C (diamond): the share of C replaced by Ge for a given lattice parameter a

The question is which share of C replaced by Ge brings the lattice parameter a of C (diamond) to 4.3824 Å within 0.0900 Å. It is answered by runs with rSCAN in GPAW 26.7.0. Runs are possible only at 0, 37.5, 50, 87.5 and 100 %.

The search begins at 100 %, which gives 5.6782 Å. The first run used a setting at one end of the range. Its value was too high. Only settings on one side remain. The next run uses 50 %. It gives 4.5700 Å. The linear estimate from the last two runs is about 42 %. The next run uses the nearest available setting, 37.5 %, and gives 4.3351 Å. This is within the tolerance of the target. The search ends with three runs in total.